## Search over pressure for a chosen lattice parameter c of Fe6CuSn4 (R-3m)

The target is a lattice parameter c of 20.093 Å for Fe6CuSn4 (R-3m), with a tolerance of 0.030 Å. The setting varied is the pressure. Each run uses PBEsol in VASP. Calculations are available only at 0, 5, 10 and 20 GPa.

The first run is at 10 GPa. It gives 19.932 Å. A result that is too low calls for a change of setting. The change is chosen because pressure usually shortens the lattice parameters. 5 GPa is taken next. It yields 20.093 Å. The target of 20.093 Å is met at 5 GPa, with 20.093 Å. In total, two runs were needed.